Matching a wanted formation energy within a set of crystals that contain boron

The target is a formation energy of 1.14 eV/atom, within 0.05 eV/atom. There are 14 crystals that contain boron to choose from. Each is calculated in turn with PBEsol in GPAW.

For each candidate, earlier calculations provide the volume per atom. These values are given in the table.

| candidate | structure | volume per atom (Å³) |
|---|---|---|
| LuYIr6B4 | P6/mmm | 13.1 |
| B2AsN | P3m1 | 9.7 |
| Ni6Sn2B | P-62m | 12.1 |
| TaNbB2O8 | I-4m2 | 8.8 |
| MgB12C2 | R-3m | 7.7 |
| Mn4AlGaB4 | Cmmm | 9.0 |
| CoPdB | Ima2 | 10.1 |
| TaNbB2 | Cc | 11.1 |
| Na2TlBC2 | P-6m2 | 15.2 |
| AlB3As2N2 | P3m1 | 11.1 |
| Ga2BSb2As | Imm2 | 22.8 |
| AlB2N3 | I-4m2 | 7.3 |
| Ga3BSb4 | P3m1 | 25.7 |
| ScB2 | P6/mmm | 9.8 |

Earlier results for crystals that contain boron show a trend. Those with a larger volume per atom mostly have a higher formation energy. We use this to guide the choice.

The first candidate is B2AsN. Its formation energy comes out at 0.10 eV/atom. This is under the target. Next is Na2TlBC2, with a larger volume per atom of 15.2 Å³. The result is 1.17 eV/atom. This crystal is the one we looked for. The search ends here.